### Selecting from crystals of space group P-4m2 a crystal of given degree of spin polarisation near the Fermi level

The question here is which of 9 crystals of space group P-4m2 has a degree of spin polarisation near the Fermi level of 45 %, within 3 %. The degree of spin polarisation near the Fermi level is calculated with r2SCAN in the unnamed plane-wave code, for one candidate at a time.

The table below lists the mean atomic mass, already known, for each of the candidates.

| candidate | mean atomic mass (u) |
|---|---|
| Co3Cu3Sb2 | 76.4 |
| TiTaO4 | 48.8 |
| ZnCuO2 | 40.2 |
| V2Zn5Fe | 60.6 |
| Sc2Fe3Ru3C2 | 58.5 |
| Fe3Cu3Sb2 | 75.2 |
| V2AgSb3 | 95.8 |
| TiNbO4 | 34.1 |
| MnTlCuN2 | 70.2 |

Earlier results for crystals of space group P-4m2 show that those with a higher mean atomic mass mostly have a lower degree of spin polarisation near the Fermi level. This guides the choice among the candidates.

1. A first calculation, for Co3Cu3Sb2, gives 36 %.
2. The value is below the target, and the next candidate is therefore Fe3Cu3Sb2, whose mean atomic mass of 75.2 u is lower. Its result is 32 %.
3. The result for Fe3Cu3Sb2 departs from the target, against the rule of thumb, which makes clear that the mean atomic mass is not all that counts. The search proceeds nonetheless. To raise the result, a crystal with a lower mean atomic mass is chosen, namely MnTlCuN2 at 70.2 u, and it yields 47 %.

This meets the target 45 % within the tolerance, and the search among the crystals concludes after three runs.